Finding the strain along [110] under uniaxial stress that gives SrTiO3 (cubic perovskite) a chosen volume per atom

At what strain along [110] under uniaxial stress does the volume per atom of SrTiO3 (cubic perovskite) come to 12.33 Å³, give or take 0.01 Å³? This search answers the question with PBE calculations run in GPAW 26.7.0. Runs are available at -1, 0, +1 and +2 % and at no other settings.

At +2 %, the starting point, the calculation yields 12.39 Å³. The value obtained so far is too high. Since stretching a crystal usually gives it more volume, the next run uses +1 %, which gives 12.32 Å³.

The result is close enough to the target of 12.33 Å³, and no further runs are needed. Interpolation between the runs puts the setting for 12.33 Å³ itself at about +1.14 %.